**Finding the biaxial strain in the (0001) plane that gives Li2TaNbO6 (R3) a chosen volume per atom**

Using PET-MAD-S 1.6 in UPET 0.3.1, we look for the biaxial strain in the (0001) plane at which Li2TaNbO6 (R3) has a volume per atom of 11.33 Å³, give or take 0.04 Å³. Calculations are available only at the following settings: -1.2, 0, +1.2 and +2.4 %.

At 0 %, the first calculation gives 11.08 Å³. The next run uses +1.2 %. It was chosen because the value so far is too low and because stretching a crystal usually gives it more volume. The result is 11.31 Å³. That is close enough to 11.33 Å³ to fall within the tolerance, and the search stops after two runs.